The question considered here is the pressure at which VCo2MoSi2 (P-4m2) attains a lattice parameter a of 3.849 Å, with a tolerance of 0.002 Å. Calculations with PBE, carried out in Quantum ESPRESSO, are used to answer it. Calculations are available only at 0, 1.5, 3, 4.5 and 6 GPa.

The first run, at 0 GPa, gives 3.876 Å. The value obtained so far is too high. Since pressure usually shortens the lattice parameters, the next setting is 3 GPa, which gives 3.857 Å. A linear estimate from the last two runs places the target at about 4.3 GPa. The run is made at 4.5 GPa, the nearest available setting, and gives 3.848 Å. With this result inside the tolerance, the search is complete after three runs.